We search 8 point defects in crystals that contain indium for a maximum gap near the Fermi level of 0.55 eV, within 0.05 eV, running r2SCANh in the unnamed plane-wave code for one candidate at a time. We start from the change in volume per atom of each candidate, known from earlier calculations:

```
candidate   crystal structure                      defect  change in volume (%)
CrIn2TeO8                Cmmm   N-doped, cell of 24 atoms                 0.649
ZnIn2SnAs4              I-42m   P-doped, cell of 32 atoms                -0.657
InCuSe2                 I-42d  Re-doped, cell of 32 atoms                -1.695
MgInAg2F7                Imma  Tl-doped, cell of 44 atoms                 0.739
In3AgP2Se2              P-4m2  Tl-doped, cell of 32 atoms                 0.380
InAs              zinc blende                     12.5% B                -7.689
InN                  wurtzite  Na-doped, cell of 48 atoms                 0.769
GaInTe2                I4/mcm                       25% S                -4.792
```

Earlier results for point defects in crystals that contain indium point to a trend. A larger change in volume per atom mostly comes with a larger maximum gap near the Fermi level, so we pick candidates accordingly. First up is Tl-doped In3AgP2Se2, which gives 0.89 eV. The last value is too high. A smaller change in volume per atom points to P-doped ZnIn2SnAs4, at -0.657 %, which gives 0.72 eV. A linear estimate based on the last two results gives a change in volume per atom of about -1.694 %. The closest remaining candidate, Re-doped InCuSe2 with -1.695 %, gives 0.57 eV. This is the crystal we were looking for, so the search ends here.